Target: a maximum zone-centre phonon frequency without LO shift of 584.53 cm⁻¹, within 10.00 cm⁻¹. Candidates: 10 crystals of three elements. Method: PBE+U in SIESTA, one calculation at a time. The table gives the mean atomic mass, known for all candidates.

```
candidate         structure  mean atomic mass (u)
ZrGeO4                 Cmmm                    38
K2NiO2               I4/mmm                    34
MgTiO3     cubic perovskite                    24
CoAgO2                 R-3m                    50
TiSiO4                F-43m                    23
LiCoO2                 R-3m                    24
Ti2GeO6                  C2                    29
NaAuO2                 C2/m                    63
MgTiO3                  R3c                    24
ZrNF           half-Heusler                    41
```

Earlier data on crystals of three elements help here. Those with a higher mean atomic mass tend to have a lower maximum zone-centre phonon frequency without LO shift. So the mean atomic mass points to the next candidate. The first candidate is NaAuO2. Its maximum zone-centre phonon frequency without LO shift comes out at 544.17 cm⁻¹. The result is below the target. So the next pick is CoAgO2, with a lower mean atomic mass of 50 u. It gives 575.46 cm⁻¹. This crystal matches the target 584.53 cm⁻¹. The search stops after two runs.